At which pressure does the lattice parameter c of ScAlBi2O6 (P4/mmm) come to 7.669 Å, within 0.004 Å? The question was answered with PET-OMAD-S calculations carried out in UPET 0.3.1. Runs are available at 0, 1.5, 3 and 6 GPa and at no other settings, which means the setting in question can only be one of these.

A first calculation at 3 GPa yields 7.652 Å. It is known that pressure usually shortens the lattice parameters. With the current value too low, this pointed the search toward 1.5 GPa, and the run there gave 7.672 Å. That is close enough to 7.669 Å to fall within the tolerance, and no further runs were needed. An interpolation between the runs places the exact value of 7.669 Å at roughly 1.73 GPa.